# Picking a crystal with a given effective hole mass from crystals of two elements

Goal: among 10 crystals of two elements, find one whose effective hole mass is 0.9 mₑ, allowing 0.1 mₑ either way. We run GLLB-SC in GPAW for one candidate at a time. Before these calculations, all structures were relaxed with r2SCAN+D3(BJ). We start from the minimum direct gap of the candidates, which earlier calculations have already provided.

| candidate | structure | minimum direct gap (eV) |
|---|---|---|
| TeBr2 | rutile | 1.691 |
| ScCl3 | R-3 | 6.493 |
| BiBr3 | P6_322 | 3.680 |
| HfS2 | P6_3mc | 3.025 |
| AlSe | C2/m | 3.359 |
| GaSe | P6_3mc | 1.736 |
| GaS | P-6m2 | 2.969 |
| BeCl2 | Ibam | 10.576 |
| GaTe | C2/m | 1.628 |
| Sb2O3 | Fd-3m | 5.227 |

The choice is guided by a trend seen in earlier results for crystals of two elements: the ones with a larger minimum direct gap mostly have a larger effective hole mass.

The first candidate, Sb2O3, gives 1.7 mₑ. That is too high. The next candidate, GaS, has a smaller minimum direct gap (2.969 eV) and gives 0.5 mₑ. A linear estimate from the last two results points to a minimum direct gap of roughly 3.722 eV. The closest remaining candidate is BiBr3, at 3.680 eV, which gives 1.8 mₑ. Drawing a straight line through the last two points, the target should be near a minimum direct gap of 3.188 eV. We take HfS2 (3.025 eV), the nearest one left, and get 0.9 mₑ. This crystal meets the target of 0.9 mₑ within the tolerance, and the search ends.